A search was made for the biaxial strain in the (0001) plane at which the density of HfN (NiAs type) equals 14.106 g/cm³ to within 0.020 g/cm³, using PBEsol as implemented in Quantum ESPRESSO 7.5. Calculations are available only at -1, -0.5, 0, +0.5 and +1 %, so the search is confined to these settings.

The first calculation, at -0.5 %, gives 14.146 g/cm³. It is known that stretching a crystal usually lowers its density. As the result so far was too high, the search continued with +0.5 %, yielding 13.929 g/cm³. The results at -0.5 % and +0.5 % bracket the target. A run at 0 %, which lies between them, gives 14.039 g/cm³. Between -0.5 % and 0 %, two adjacent settings among those available, the result passes through the target of 14.106 g/cm³ without either one falling within the tolerance. Of these, -0.5 % is closer, at 14.146 g/cm³, and linear interpolation suggests the target would be met at about -0.31 %.